# Screening crystals that contain nickel for a chosen maximum zone-centre phonon frequency without LO shift

The aim is to find, among 12 crystals that contain nickel, a crystal whose maximum zone-centre phonon frequency without LO shift is 243 cm⁻¹ to within 6 cm⁻¹. Each candidate is calculated in turn with PBEsol using the unnamed code. Earlier calculations already give the volume per atom for every candidate, as listed here:

| candidate | structure | volume per atom (Å³) |
|---|---|---|
| Ni5Sn | R32 | 11.757 |
| In2Ni3Ag | P6/mmm | 16.390 |
| Zn4Ni | I4/mmm | 15.792 |
| InNi3 | Cu3Au type | 12.485 |
| Ni3Cu3Sn2 | P-6m2 | 13.039 |
| Al3NiPtRu | P4mm | 13.068 |
| Ga4Ni | I4/mmm | 16.465 |
| Ni3CuSn2 | P6/mmm | 15.669 |
| Al4CoNi2Cu | Pmmm | 11.877 |
| Ni4AgSn2Sb | I4/mmm | 16.754 |
| Ni2Ru2SiGe | P4mm | 12.423 |
| Al4CoNiPt2 | Amm2 | 13.021 |

Earlier results for crystals that contain nickel show that those with a larger volume per atom mostly have a lower maximum zone-centre phonon frequency without LO shift, which helps guide the choice of the next candidate.

Ni3Cu3Sn2 was calculated first and gives a maximum zone-centre phonon frequency without LO shift of 251 cm⁻¹.

Being too high, this calls for a candidate with a volume per atom that is larger. Ni3CuSn2, at 15.669 Å³, gives 282 cm⁻¹.

This is a step away from the target for Ni3CuSn2, which the rule of thumb did not predict, so the volume per atom is not the whole story. The search continues with the remaining candidates. As the result lies above the target, the search continues with Ni4AgSn2Sb, where the volume per atom is larger at 16.754 Å³, and obtains 219 cm⁻¹.

Drawing a straight line through the two most recent results suggests a volume per atom near 16.341 Å³, so the next candidate is In2Ni3Ag, with 16.390 Å³, which yields 250 cm⁻¹.

The last two results, joined by a straight line, suggest a volume per atom of about 16.472 Å³. That makes Ga4Ni the next choice, with 16.465 Å³, and it returns 246 cm⁻¹.

This is the one we were after, which ends the search after five runs.